Calculations with PET-MAD-S 1.6 in UPET are used to find a suitable pressure for Ga5As3N2 (Imm2). The target is a volume per atom of 15.79 Å³. The tolerance is 0.09 Å³. Calculations are restricted to the settings 0, 3, 6 and 12 GPa.

The starting setting is 0 GPa. The calculated value there is 17.51 Å³.

The current value is too high. It is known that pressure lowers the volume per atom. The search therefore moves to 3 GPa, which gives 16.98 Å³.

A linear estimate from the last two runs puts the target near 9.7 GPa. The closest setting that can be used is 12 GPa. It gives 15.79 Å³.

This value, 15.79 Å³ at 12 GPa, lies within the tolerance. The search is complete after three runs.

Each run of the workflow has one row in the table below. The rows keep the order of the runs.

```
pressure (GPa)  volume per atom (Å³)
0                              17.51
3                              16.98
12                             15.79
```